Strain along [001] under uniaxial stress as a control on the birefringence of BaZrO3 (cubic perovskite)

The aim is to find the strain along [001] under uniaxial stress at which BaZrO3 (cubic perovskite) attains a birefringence of 0.009, to within 0.001. Calculations with PBEsol in the unnamed code provide the answer. Runs are available at -2, -1, 0, +1 and +2 % and at no other settings.

Starting at 0 %, we find 0.000.

We need a second point to find the direction, as the result is too low. At -2 %, the calculation yields 0.009.

This meets the target of 0.009 within the tolerance, so no further runs are needed.